Using VASP 6.6.1 and PBEsol, we search for the pressure at which HfO2 (P4_2/nmc) reaches a band gap of 4.503 eV within 0.004 eV. Calculations are available only at the following settings: 0, 2.5, 5 and 7.5 GPa.

A first calculation at 0 GPa returns 4.585 eV. Here the first result is too high, and it came from an extreme setting. That leaves settings on one side only. Taking 5 GPa next, we obtain 4.529 eV. Drawing a straight line through the last two points gives an estimate of about 7.3 GPa. We run the nearest setting, 7.5 GPa, and get 4.504 eV. That value lies close enough to the target of 4.503 eV, and the search stops after three runs.